We search 15 crystals of space group Cm for a maximum zone-centre phonon frequency without LO shift of 127.8 cm⁻¹, within 30.0 cm⁻¹, using PBEsol calculations in the unnamed plane-wave code, one candidate after another. Before starting, look at the bulk modulus of the candidates, which earlier calculations provide:

| candidate | bulk modulus (GPa) |
|---|---|
| ZnSnTe2 | 45.59 |
| CdCu2SiSeS3 | 81.28 |
| CdCu2SiTe3Se | 59.00 |
| CaMg2ZnCd2Se6 | 47.38 |
| ZnCd3HgSe5 | 53.76 |
| TaW2CN2 | 392.62 |
| In4I2BrCl | 20.73 |
| YSc4InN6 | 196.00 |
| CaMg2ZnCd2O6 | 107.65 |
| Y2Al3SiSn | 81.27 |
| Ga3BSb3N | 56.36 |
| CaMg2ZnCd2S6 | 56.83 |
| SiGeSnN4 | 228.02 |
| In5BP6 | 75.14 |
| Al4SbAs3 | 66.31 |

Earlier results for crystals of space group Cm show that those with a higher bulk modulus mostly have a higher maximum zone-centre phonon frequency without LO shift, and this guides the choice.

1. Starting with In5BP6, the result is 581.1 cm⁻¹.
2. Since the result is too high, we pick a crystal with a lower bulk modulus, namely In4I2BrCl (20.73 GPa), and get 114.7 cm⁻¹.

The search among the candidates therefore ends with this crystal, whose result lies within the tolerance.